**Finding the biaxial strain in the (0001) plane that gives WMoSe2S2 (P-6m2) a chosen band gap**

Here the band gap of WMoSe2S2 (P-6m2) should come out at 0.69 eV, within 0.03 eV. The unknown is the biaxial strain in the (0001) plane. We search for it with PBE+D3(BJ) runs in GPAW 26.7.0. Bear in mind that the runs are limited to -0.75, 0, +0.75 and +1.5 %.

A first calculation at 0 % gives 0.81 eV. That is too high. A second point is needed to see the trend. At +0.75 % the value is 0.75 eV. A straight line through the last two runs reaches the target at about +1.50 %. The nearest setting available is +1.5 %. It gives 0.60 eV. The search ends without a match. Results for the neighbouring settings +0.75 % and +1.5 % bracket 0.69 eV, but neither is close enough. We keep +0.75 %, which gives 0.75 eV. A straight line between them meets the target near +1.05 %.

All of these runs are collected in the following table. They appear in the order they were carried out.

| strain (%) | band gap (eV) |
|---|---|
| 0 | 0.81 |
| 0.75 | 0.75 |
| 1.5 | 0.60 |